The question was at which strain along [110] under uniaxial stress the volume per atom of Ba2NbRuO6 (P4/mmm) would come to 13.456 Å³, with a tolerance of 0.010 Å³. Calculations with r2SCAN in VASP 6.6.1 were used to answer it. The available settings were 0, +1, +2 and +3 %, and no runs were made at other values.

A first run was made at 0 %. It gave 13.397 Å³. The next setting followed from physics: stretching a crystal usually gives it more volume. As the value was too low, we ran +2 %, which gave 13.525 Å³.

From the last two runs, a linear estimate placed the target near +0.9 %. We used the closest available setting, +1 %, and obtained 13.460 Å³. That result was close enough to 13.456 Å³, so the search stopped after three runs.